**Finding the biaxial strain in the (001) plane that gives HfTiW2O8 (Cmm2) a chosen strain normal to the plane**

Which biaxial strain in the (001) plane gives HfTiW2O8 (Cmm2) a strain normal to the plane of −1.4 %, within 0.2 %? This is found by calculation, with PBE in VASP. The available settings are -1.5, -0.75, +0.75 and +1.5 %, and no others.

A first run is made at +0.75 %. It gives −0.8 %.

+1.5 % is tried next because the value so far is too high and a crystal that is stretched in a plane usually gets thinner across it. The result is −1.5 %. That is within the tolerance, so the search ends here.